### Searching over pressure for a target density of states near the Fermi level in NbBi2O6 (Pbca)

At which pressure does the density of states near the Fermi level of NbBi2O6 (Pbca) come to 0.380 states/eV per atom, within 0.005 states/eV per atom? I answered this with r2SCAN calculations in VASP. Runs can be done at 0, 5, 10 and 20 GPa and at no other setting.

My first run was at 0 GPa. It gave 0.424 states/eV per atom. The first run, made at the limit of the available settings, produced a value that was too high. All remaining candidates therefore lay on one side of it, and of these I took 10 GPa, which gave 0.366 states/eV per atom. Since the target falls between the runs at 0 GPa and 10 GPa, I chose 5 GPa, between the two. It gave 0.380 states/eV per atom. Since this lies within the tolerance, no further runs were needed. The search took three runs in total.

Here is the complete list of runs, in the sequence in which I made them:

| pressure (GPa) | DOS within 0.4 eV of the Fermi level (states/eV per atom) |
|---|---|
| 0 | 0.424 |
| 10 | 0.366 |
| 5 | 0.380 |